Task: find which of 8 crystals that contain fluorine had a band gap of 4.09 eV, within 0.04 eV. The band gap was calculated with r2SCAN+SOC in the unnamed code, one candidate at a time.

Listed below is the mean atomic mass of each candidate, known in advance.

```
candidate                  mean atomic mass (u)
TlCdF3 (cubic perovskite)                  74.8
PbClF (P4/nmm)                             87.2
SnClF (Pnma)                               57.7
CsCaF3 (cubic perovskite)                  46.0
CsCdF3 (cubic perovskite)                  60.5
TlF (Pbcm)                                111.7
BaFI (P4/nmm)                              94.4
HgF2 (fluorite)                            79.5
```

Previous results for crystals that contain fluorine had shown that the band gap was mostly smaller where the mean atomic mass was higher. This was used to pick candidates.

The search began with CsCdF3. Result: 4.14 eV. Since the value was too high, the next candidate needed a higher mean atomic mass. TlCdF3, at 74.8 u, was run and gave 4.10 eV. Its result lay within the tolerance, so this was the crystal looked for. The search ended after two runs.